# Screening crystals of space group Pm-3n for a target volume per atom

This example shows how to search 10 crystals of space group Pm-3n for a volume per atom of 18.005 Å³, to within 0.200 Å³, by calculating the volume per atom of one candidate at a time with PET-OMat-S in UPET.

For every candidate we already know the mean atomic mass, as shown in the following table.

| candidate | mean atomic mass (u) |
|---|---|
| Ta3Si | 142.7 |
| V3Pd | 64.8 |
| V3Ga | 55.6 |
| Zr3Al | 75.2 |
| Nb3Sb | 100.1 |
| V3Al | 45.0 |
| Nb3Ga | 87.1 |
| Ti3Cu | 51.8 |
| Ta3Ga | 153.1 |
| Nb3Rh | 95.4 |

We can use earlier results for crystals of space group Pm-3n here: those with a higher mean atomic mass mostly have a larger volume per atom, so this guides the choice.

1. The first candidate is V3Al. Its volume per atom comes out as 13.886 Å³.
2. Since the value is too low, we look for a higher mean atomic mass. Nb3Rh has 95.4 u, and its result is 17.309 Å³.
3. If we draw a straight line through the last two results, the target falls at a mean atomic mass of roughly 105.6 u. The closest remaining candidate is Nb3Sb (100.1 u), which gives 18.810 Å³.

Here the search finishes, and it has not turned up the crystal we wanted. Based on our results and on the rule used to choose candidates, a mean atomic mass between 95.4 u and 100.1 u would be expected, but none of the candidates still untried has one. Of everything we computed, Nb3Rh's value of 17.309 Å³ was the closest.